### Finding the share of Ge replaced by Si at which Ge2SnN4 (Pm) reaches a given formation energy

Calculations with PET-MAD-S 1.6 in UPET are used to find a share of Ge replaced by Si for Ge2SnN4 (Pm). At that setting, the formation energy should equal −0.2275 eV/atom within 0.0400 eV/atom. Runs are possible at 0, 25, 50, 75 and 100 %, and at no other setting.

We begin at 100 %. The result is −0.6250 eV/atom. The value from the first run is too low. That run used the outermost setting, so nothing lies further in that direction. We therefore turn to 75 %, and obtain −0.4767 eV/atom. A straight line through the last two runs reaches the target at about 33 %. The nearest available setting is 25 %. It gives −0.1297 eV/atom. A linear estimate from the last two results points to about 39 %. We take the closest setting, 50 %, and obtain −0.3227 eV/atom. No available setting meets the target. The results for 25 % and 50 % enclose −0.2275 eV/atom, yet both fall outside the tolerance. Of these, 50 % comes nearest, with −0.3227 eV/atom. Linear interpolation places the target at about 38 %.